For FeNi (P4/mmm), we look for the pressure at which the minimum optical phonon frequency equals 213 cm⁻¹ within a tolerance of 1 cm⁻¹. The answer is found by running r2SCAN calculations in VASP at several settings. Because runs are possible only at 0, 2, 4 and 8 GPa, any setting outside this list lies beyond what the data set can address.

At 0 GPa, the starting point, the calculation yields 210 cm⁻¹.

The search began at one end of the settings, where the result turned out too low. Only one direction was left open after that, and the following run, at 4 GPa, gave 217 cm⁻¹.

Drawing a straight line through the two most recent results puts the target at about 1.7 GPa. The closest setting that can be used is 2 GPa, which gives 213 cm⁻¹.

This meets the target of 213 cm⁻¹ within the tolerance, and the search stopped after three runs in total.

The runs described above are summarised in the table that follows, listed in the order in which they were run.

```json
[
  {"pressure (GPa)": 0, "min. optical phonon at Γ (cm⁻¹)": 210},
  {"pressure (GPa)": 4, "min. optical phonon at Γ (cm⁻¹)": 217},
  {"pressure (GPa)": 2, "min. optical phonon at Γ (cm⁻¹)": 213}
]
```